At which pressure does TaNb2VO10 (Pm) have a lattice parameter c of 12.698 Å, within 0.010 Å? This is determined with PBE+U calculations in SIESTA 5.4.2. The available settings are limited to 0, 4, 8 and 12 GPa. No other values can be run.

The search begins at 0 GPa, with a result of 12.766 Å. Pressure usually shortens the lattice parameters. As the value is too high, 8 GPa is the next setting to try. It gives 12.612 Å. From a straight line through the last two points, the target lies near 3.5 GPa. At 4 GPa, the nearest setting, the result is 12.694 Å. This is close enough to 12.698 Å. The search is complete.